Calculations with HSE06+D3(BJ) in the unnamed plane-wave code are used to find a thickness of a film with (100) faces for Nb2S5 (C2). At that setting, the band gap should equal 1.277 eV within 0.003 eV. The structures used here come from an earlier relaxation with PBE. Runs are possible at 7.8, 11.7, 15.6 and 19.5 Å, and at no other setting.

A first calculation at 7.8 Å yields 1.820 eV. The value from the first run is too high. That run used the outermost setting, so nothing lies further in that direction. We therefore turn to 11.7 Å, and obtain 1.284 eV. Progress was made, but not enough. Moving further, to 15.6 Å, we obtain 1.276 eV. The target of 1.277 eV is thus met. The search required three runs.